## Matching a required formation energy within a set of crystals of space group I-4m2

Among 15 crystals of space group I-4m2, a crystal with a formation energy of -0.339 eV/atom, within 0.040 eV/atom, was sought. Candidates were calculated one after another using PBE in Quantum ESPRESSO. For each candidate, the mean atomic mass was known beforehand:

| candidate | mean atomic mass (u) |
|---|---|
| Ge4C | 61 |
| Sr2MnReSb4 | 113 |
| Sc2InBN4 | 34 |
| In5As4P | 90 |
| Zn5TeS4 | 58 |
| Ga3BiP2 | 80 |
| YAl2Ga4AsN8 | 38 |
| AlCu2IN2 | 51 |
| Ga3As2P | 65 |
| GaIn2As3 | 87 |
| ZnCdNi4O8 | 39 |
| BaNiCuP2 | 64 |
| InGeSbTe4 | 117 |
| CoNiB2 | 35 |
| YSc2AlN4 | 33 |

In earlier results for crystals of space group I-4m2, a higher formation energy was mostly found where the mean atomic mass was higher. This trend guided the search.

Starting with Zn5TeS4, the result was -0.705 eV/atom.

The value was too low. The search moved to a higher mean atomic mass with Ga3BiP2 (80 u), which gave -0.179 eV/atom.

A straight line through the last two results put the target at a mean atomic mass of about 73 u. Of the remaining candidates, Ga3As2P came nearest, with 65 u, and it gave -0.365 eV/atom.

This crystal was accepted as the one sought, which ended the search.